SrF2 (fluorite): adjusting the pressure to reach a given band gap

In this exercise we ask at which pressure the band gap of SrF2 (fluorite) reaches 7.30 eV, within 0.05 eV. We answer the question with PBEsol calculations in Quantum ESPRESSO. The set of possible settings is fixed: runs can be made at 0, 5, 10, 15 and 20 GPa, but not at any other value.

At 0 GPa, where we start, the calculation gives 6.95 eV. Run one took an extreme setting and fell short. Settings on one side are all that is left. Trying 5 GPa gives 7.28 eV. That is close enough to the target of 7.30 eV, and the search stops after two runs.